Locating a desired density among crystals of space group P2/m that contain silicon

We screened 10 crystals of space group P2/m that contain silicon for a density of 6.202 g/cm³, within 0.200 g/cm³, by calculating one candidate at a time with PET-OMat-S in UPET.

The table below gives the known mean atomic mass of each candidate.

| candidate | mean atomic mass (u) |
|---|---|
| CoNiIrRuSi8 | 53.0 |
| NiPdIrRuSi8 | 56.9 |
| CoNiW2Si8 | 59.2 |
| La2Fe3Ru3Si4 | 71.7 |
| Cd2Au3Pd2Si3 | 111.3 |
| NiPdRu2Si8 | 49.3 |
| Si3Ge | 39.2 |
| Ti4Si3Ge | 43.5 |
| Nd2Fe3Ru3Si4 | 72.6 |
| Si3C | 24.1 |

Earlier results for crystals of space group P2/m that contain silicon showed that those with a higher mean atomic mass mostly had a higher density. This trend guided the choice of candidates.

1. For Nd2Fe3Ru3Si4, calculated first, the density came out as 7.719 g/cm³.
2. The result exceeded the target, so a candidate with a lower mean atomic mass was calculated next. For NiPdIrRuSi8, with 56.9 u, the result was 6.262 g/cm³.

This crystal was therefore identified as the one sought, and the search ended after two runs.